# Which of the single layers has the electron affinity I need

The question is which of 11 single layers has an electron affinity of 3.43 eV, within 0.06 eV. I calculated candidates one at a time using WC in GPAW. Before these calculations, the structures had been relaxed with PBEsol. I collected the band gap of the candidates from earlier calculations in this table:

```json
[
  {"candidate": "MnBi2S4", "band gap (eV)": 0.8},
  {"candidate": "CrBrO", "band gap (eV)": 0.5},
  {"candidate": "SnS", "band gap (eV)": 1.2},
  {"candidate": "WTeSe", "band gap (eV)": 1.4},
  {"candidate": "CdBiClO2", "band gap (eV)": 3.2},
  {"candidate": "CrBr3", "band gap (eV)": 1.6},
  {"candidate": "MnCdBr2Cl2", "band gap (eV)": 2.0},
  {"candidate": "CdBi2S4", "band gap (eV)": 1.0},
  {"candidate": "PbS", "band gap (eV)": 1.5},
  {"candidate": "ZrHfP2ICl", "band gap (eV)": 1.1},
  {"candidate": "GeO", "band gap (eV)": 2.1}
]
```

Earlier results for single layers show that those with a larger band gap mostly have a smaller electron affinity. I used this to guide the choice.

The search starts at MnCdBr2Cl2, whose electron affinity is 4.11 eV. Since the result is above the target, I picked CdBiClO2, with a larger band gap of 3.2 eV. Its result is 3.43 eV. This crystal is the match, and the search is finished after two runs.